Identification of a crystal with a target volume per atom among crystals of 5 elements

The aim was to find which of 9 crystals of 5 elements has a volume per atom of 10.0 Å³ to within 0.5 Å³. Candidates were calculated one after another with GPAW at the PBEsol level.

The mean atomic mass of each candidate, which is already known, is listed in the following table.

| candidate | structure | mean atomic mass (u) |
|---|---|---|
| Sc2NbVGa4Sb4 | C222 | 83 |
| CsRbSnI5Cl | Imm2 | 112 |
| ZrHfV2Si2Ge2 | Pmm2 | 72 |
| Al5Ga2InSb2As6 | Pm | 68 |
| CuAgHgPbS4 | I-4 | 88 |
| KBaZrNbO6 | F-43m | 46 |
| GaAg2BSe2S2 | C2 | 65 |
| ZrHfTiGeO8 | P222 | 43 |
| Cr3Ag2TeSeS5 | P3 | 62 |

The choice of the next candidate was based on earlier results for crystals of 5 elements, according to which a higher mean atomic mass is mostly accompanied by a larger volume per atom.

The calculation for Cr3Ag2TeSeS5, chosen as the first candidate, yielded 17.0 Å³.

This result is too high, so a crystal with a lower mean atomic mass was chosen next: KBaZrNbO6, whose mean atomic mass is 46 u. It gave 13.6 Å³.

A crystal with a lower mean atomic mass was required, since the result was too high. For ZrHfTiGeO8, with 43 u, the calculation yielded 10.3 Å³.

Since this result lies within the tolerance, the search was concluded with this crystal.